Among 12 crystals that contain calcium, which one reaches a band gap of 1.5 eV, within 0.2 eV? Candidates are calculated one by one with SCAN in VASP. Structures came from an earlier relaxation with PBEsol. The table lists the known mean atomic mass for each candidate.

```
candidate          mean atomic mass (u)
CaGeO3 (R-3c)                      32.1
CaWO4 (I4_1/a)                     48.0
CaPd2As2 (I4/mmm)                  80.6
BaCaHf2O6 (Amm2)                   63.0
CaTa2SnO7 (Imma)                   57.5
Ca2TiPbO6 (I4/m)                   43.1
CaPd2Ge2 (I4/mmm)                  79.6
Ca5S4O (I4/mmm)                    34.5
CaZnTe2 (R-3m)                     90.2
Ca2ZrTiO6 (P4mm)                   31.5
CaPbO2 (Pmma)                      69.8
CaCuSO (Pmmm)                      37.9
```

Earlier results for crystals that contain calcium show that those with a higher mean atomic mass mostly have a smaller band gap, which helps guide the choice. I began with Ca5S4O and got a band gap of 2.6 eV. With the last result too high, CaWO4 follows (mean atomic mass 48.0 u, which is higher), and it gives 4.4 eV. Against expectation, CaWO4 lands further from the target, which shows that mean atomic mass isn't the only factor. Since the result is above the target, I picked CaPd2As2, with a higher mean atomic mass of 80.6 u, and got 0.0 eV. A straight line through the last two results puts the target at a mean atomic mass of about 69.5 u. Of those left, CaPbO2 comes nearest (69.8 u), and it gives 1.5 eV. With that, the search is over, since this crystal meets the target within tolerance.